The aim was to find the pressure at which KMgF3 (cubic perovskite) has a band gap of 11.62 eV, to within 0.06 eV, using G0W0@PBE calculations in VASP. The geometries used here come from earlier relaxations with PBEsol. The available runs are restricted to 0, 3, 6 and 9 GPa, and intermediate settings were not computed.

Starting at 9 GPa, we obtain 12.25 eV. With the first run at an extreme setting giving too high a value, there was only one way to go, and 3 GPa was run next, giving 11.75 eV. The change was in the right direction but too small, and the next run, at 0 GPa, goes further. It gives 11.44 eV. None of the available settings gives a result within the tolerance of the target. The target, 11.62 eV, sits between the results at the adjacent settings 0 GPa and 3 GPa. The closer one is 3 GPa, at 11.75 eV, and linear interpolation places the target at roughly 1.7 GPa.